**Protocol: finding a chosen formation energy within a set of crystals that contain magnesium**

Target: a formation energy of -0.5974 eV/atom, within 0.0800 eV/atom, among 13 crystals that contain magnesium. Method: optB88-vdW in SIESTA 5.4.2, one candidate per run. The mean nearest-neighbour distance of each candidate is known from earlier calculations and is listed in the table below.

```
candidate,structure,mean nearest-neighbour distance (Å)
NaMgGe,P4/nmm,2.91
MgCdO2,Pmmn,2.17
MgGeO3,C2/m,1.90
MgHgHF3,Cmcm,1.85
Mg2SiGeN4,I-4,1.88
Mg2Cd2TeS3,P3m1,2.56
Mg7Se3S4,R3m,2.51
K2MgI4,I4/mmm,3.03
MgHg3Ge2Se8,C2,2.53
MgZnHF3,Cmcm,1.86
MgCdHF3,Cmcm,1.91
MgZn2CdO4,Pm,2.01
Mg6SbAs3,Cm,2.71
```

A guide for the search comes from earlier results for crystals that contain magnesium. Within this group, a larger mean nearest-neighbour distance mostly goes with a higher formation energy.

Starting with NaMgGe, the calculated formation energy is -0.2161 eV/atom. Since the value is too high, the next crystal should have a smaller mean nearest-neighbour distance. The choice is Mg6SbAs3, at 2.71 Å, and it yields -0.6169 eV/atom. That is within the tolerance, so this is the crystal the search was meant to find.